Pressure as a control on the density of Ca3Ga (Fm-3m)

The task: find the pressure at which Ca3Ga (Fm-3m) has a density of 2.70 g/cm³, within 0.03 g/cm³. We calculate with PBEsol in Quantum ESPRESSO. We treat the settings as a discrete list: 0, 2, 4 and 6 GPa. A run at any value outside this list is not possible.

A first calculation at 4 GPa gives 3.06 g/cm³. The last value is too high, and pressure raises the density. So we step to 2 GPa, where the calculation returns 2.90 g/cm³.

A straight line through the last two runs reaches the target at about -0.5 GPa. The nearest available setting is 0 GPa, which gives 2.71 g/cm³. This is within the tolerance, so the search stops here.

We now collect the runs above in one table, keeping the order in which they ran.

```
pressure (GPa)  density (g/cm³)
4                          3.06
2                          2.90
0                          2.71
```